The task is to locate the biaxial strain in the (10-10) plane at which HfZn2SnO6 (R3) reaches a minimum direct gap of 2.55 eV, with a tolerance of 0.01 eV. Calculations were done with PBE in CP2K 2026.2. Runs are available only at -1.6, -0.8, 0, +0.8 and +1.6 %.

A first calculation at 0 % returns 2.51 eV. Too low. With only one point the direction is unclear, so -0.8 % was tried next, giving 2.55 eV. The result meets the target (2.55 eV) within tolerance. Search complete.